**Density of states near the Fermi level across crystals of space group I4mm that contain oxygen: finding a match to the target**

The aim is to find, among 11 crystals of space group I4mm that contain oxygen, a crystal whose density of states near the Fermi level is 0.294 states/eV per atom to within 0.010 states/eV per atom. Each candidate is calculated in turn with LDA using VASP.

Each candidate comes with a known mean atomic mass, listed here.

| candidate | mean atomic mass (u) |
|---|---|
| CaVPbO4 | 51.75 |
| InBiTeO2 | 96.68 |
| WMoO5 | 51.40 |
| BaCaVO4 | 41.76 |
| SrLaCuO4 | 50.58 |
| SrEuCuO4 | 52.45 |
| InBiSeO2 | 86.95 |
| GaBiTeO2 | 87.66 |
| SrGdCuO4 | 53.20 |
| AlBiTeO2 | 79.11 |
| BaMgVO4 | 39.51 |

Among crystals of space group I4mm that contain oxygen, earlier results indicate that a higher mean atomic mass usually goes with a lower density of states near the Fermi level. That trend is used to guide the search.

1. First up is WMoO5, with a result of 0.393 states/eV per atom.
2. Being too high, this calls for a candidate with a mean atomic mass that is higher. SrGdCuO4, at 53.20 u, gives 0.260 states/eV per atom.
3. The value falls short, so the next choice is CaVPbO4, whose mean atomic mass of 51.75 u is lower. Its result is 0.300 states/eV per atom.

Since this meets the target value 0.294 states/eV per atom, the search is finished.